The task is to pick from 8 crystals of space group P-6m2 the one whose density of states near the Fermi level is 0.468 states/eV per atom, to within 0.020 states/eV per atom. Each candidate in turn is calculated with SCAN, using GPAW. The structures were relaxed beforehand with PBE+D3(BJ).

The mean atomic mass of every candidate is known in advance. It is listed below.

```
candidate  mean atomic mass (u)
VSbTe4                   113.85
TaBiTe4                  150.05
WPI                      113.90
VSbSe4                    81.43
ReSeS                     99.08
MoPI                      84.61
NbBiTe4                  135.38
ZrReS4                    67.61
```

Earlier results on crystals of space group P-6m2 show mean atomic mass and density of states near the Fermi level rising together in most cases. So a higher mean atomic mass points to a higher density of states near the Fermi level.

Starting with NbBiTe4, we obtain 0.835 states/eV per atom.

This lies above the target. We move to a lower mean atomic mass and pick MoPI (84.61 u). It gives 0.687 states/eV per atom.

Since the value is too high, the next candidate has a lower mean atomic mass. That is ZrReS4, with 67.61 u. Its result is 0.476 states/eV per atom.

That matches the target of 0.468 states/eV per atom. The search ends here.